The aim was to find, among 12 crystals that contain germanium, a crystal with an effective electron mass of 0.60 mₑ within 0.02 mₑ. Calculations used optB86b-vdW in VASP 6.6.1, one candidate after another. The crystal structures had been relaxed beforehand with PBEsol. Earlier calculations give the band gap of every candidate. These values are listed below.

```
candidate          band gap (eV)
SiGeSeS3 (P1)               1.91
Ba2GeSnF12 (C2/m)           5.36
Ba2ZrGeO6 (Amm2)            2.19
Li4SiGeO6 (Cm)              4.28
CsGeI3 (R3m)                0.77
HfSi4GeN8 (Pm)              2.91
ZrGePb2O6 (Amm2)            2.51
Ca2ZrGeO6 (Amm2)            3.00
Sr2ZrGeO6 (Amm2)            2.45
Mg2GeSnN4 (Pc)              1.85
Mg4SiGeSn2N8 (P1)           2.11
Ge2N2O (Cc)                 2.52
```

We guided the choice by a trend seen in earlier results for crystals that contain germanium. Those with a larger band gap mostly show a larger effective electron mass.

For Ba2GeSnF12, the first candidate, the effective electron mass is 0.71 mₑ. The value is too high. The next candidate, Li4SiGeO6, has a smaller band gap of 4.28 eV and gives 0.58 mₑ. The result lies within the tolerance. This crystal is the one sought for a target of 0.60 mₑ, found after two runs.